Among 14 crystals of four elements, one with a minimum optical phonon frequency of 119.45 cm⁻¹ within 7.00 cm⁻¹ is sought. PBEsol calculations in VASP 6.6.1 treat one candidate at a time. Known bulk modulus of the candidates, from earlier calculations:

| candidate | structure | bulk modulus (GPa) |
|---|---|---|
| ZnCd2Te2Se | I-4m2 | 48 |
| Al2Ag2SeS3 | C2 | 70 |
| Ti2VCN2 | I4/mmm | 302 |
| Ti2NbCN2 | I4/mmm | 303 |
| SrAlSiH | P3m1 | 55 |
| GaIn3Cd2O8 | R-3m | 146 |
| ZrHf2C2N | P3m1 | 259 |
| Al4SeCN2 | I-42m | 143 |
| AlIn5As3P3 | P3m1 | 64 |
| Ga2BAsP2 | I-4m2 | 98 |
| Zn3CdTe2Se2 | P3m1 | 52 |
| TiAlAgIr | F-43m | 186 |
| Zn2HgTeSe2 | P3m1 | 54 |
| AlIn4Sb3As2 | Cm | 49 |

Earlier results for crystals of four elements show that those with a higher bulk modulus mostly have a higher minimum optical phonon frequency. This trend guides the choice of candidates, and it applies only to crystals of four elements.

First candidate: AlIn5As3P3, giving 33.10 cm⁻¹. This is too low, so a crystal with a higher bulk modulus is next: GaIn3Cd2O8, with 146 GPa. It gives 84.51 cm⁻¹. A straight line through the last two results puts the target at a bulk modulus of about 202 GPa. TiAlAgIr comes nearest among those left (186 GPa) and gives 88.34 cm⁻¹. Below target, so a higher bulk modulus is needed. ZrHf2C2N, at 259 GPa, gives 115.77 cm⁻¹. This matches the target of 119.45 cm⁻¹ within the tolerance, so the crystal is the one looked for.